Target: a lattice parameter b of 17.7503 Å, within 0.0100 Å, for Ba3Zr2SnO9 (Cmmm). Setting varied: share of Ba replaced by Sr. Method: MACE-MPA-0 in MACE 0.3.16. Only the settings 0, 33.3, 66.7 and 100 % can be computed.

The first run, at 33.3 %, gives 17.8028 Å. The value lies above the target. With one point the direction is unknown, so a second run follows at 0 %, giving 17.9211 Å. The step took the value away from the target. Going to 100 % instead gives 17.6548 Å. A straight line through the last two runs reaches the target at about 64 %. The nearest available setting, 66.7 %, gives 17.7490 Å. That result meets the target of 17.7503 Å within the tolerance. The search stops after four runs.